It is to be found which of 11 crystals that contain tungsten reaches a transverse speed of sound of 1.48 km/s to within 0.10 km/s. For this, PET-OMAD-S calculations in UPET 0.3.1 are run on one candidate at a time.

The following table lists the volume per atom of the candidates, taken from earlier calculations.

| candidate | volume per atom (Å³) |
|---|---|
| ZnWPb2O6 (Fm-3m) | 12.69 |
| WMo2 (I4/mmm) | 15.45 |
| TaPt2W5 (P-4m2) | 15.72 |
| W3Mo4 (R3m) | 15.50 |
| WSi3O8 (Cmmm) | 8.76 |
| TiWO5 (Pmn2_1) | 13.07 |
| WPbS4 (I4_1/a) | 24.54 |
| WMoC2 (P-3m1) | 10.32 |
| La2WO6 (Ccce) | 15.55 |
| VWSi4 (P4/mmm) | 12.95 |
| TaNbWMoAs8 (Cm) | 17.18 |

The selection is guided by a trend seen in earlier results for crystals that contain tungsten: where the volume per atom is larger, the transverse speed of sound is mostly lower. A first calculation was made for TaNbWMoAs8, giving 2.94 km/s. The last result lies above the target, which points to a crystal with a larger volume per atom. WPbS4, at 24.54 Å³, produces 1.45 km/s. The target of 1.48 km/s is met by WPbS4, with 1.45 km/s, after two runs in all.